This section determines, by PET-OMAD-S calculations in UPET 0.3.1, the biaxial strain in the (001) plane for which the mean nearest-neighbour distance of Ti2Ta4WC7 (Cm) is 2.1407 Å, within 0.0020 Å. The admissible settings for a run are limited to -2.4, -1.6, -0.8 and 0 %.

The initial run is made at 0 % and gives 2.1616 Å.

At this stage the result was too high. It is known that stretching a crystal usually moves its atoms apart. Accordingly, the search moved to -1.6 %, where the calculated value was 2.1413 Å. This satisfies the tolerance. In total the search comprised two runs.